Our target is a minimum direct gap of 1.990 eV for GeO2 (rutile), within 0.010 eV, and the setting to vary is the biaxial strain in the (001) plane. Each run is a PBE calculation in FLEUR MaX-R8.1. The crystal structures had already been relaxed with LDA before these calculations were made. The calculations can only be run at a fixed set of settings, however: -0.8, 0, +0.8 and +1.6 %.

Starting at 0 %, we obtain 2.068 eV.

That is too high, and a single run does not show which way to go, so a second is made at -0.8 %. It gives 2.161 eV.

A linear estimate from the last two runs points to roughly +0.67 %, so the next run is at +0.8 %, the nearest available, giving 1.984 eV.

The search is over: the run at +0.8 % gives 1.984 eV, which meets the target of 1.990 eV. It took three runs.